# Which pressure gives Ba2TiSnO6 (Fm-3m) the wanted lattice parameter a

For Ba2TiSnO6 (Fm-3m), the pressure is varied until the lattice parameter a comes within 0.0060 Å of 8.0740 Å. All runs use PBEsol in GPAW 26.7.0. Calculations can be run at 0, 2, 4, 6 and 8 GPa and at no other settings.

Starting at 4 GPa gives a value of 8.0419 Å. The value so far is too low. It is known that pressure usually shortens the lattice parameters. The next setting is therefore 0 GPa. It gives 8.1032 Å. The last two points, joined by a straight line, meet the target at about 1.9 GPa. The closest setting on offer is 2 GPa. There the value is 8.0719 Å. The search ends here, after three runs. The result is within the tolerance.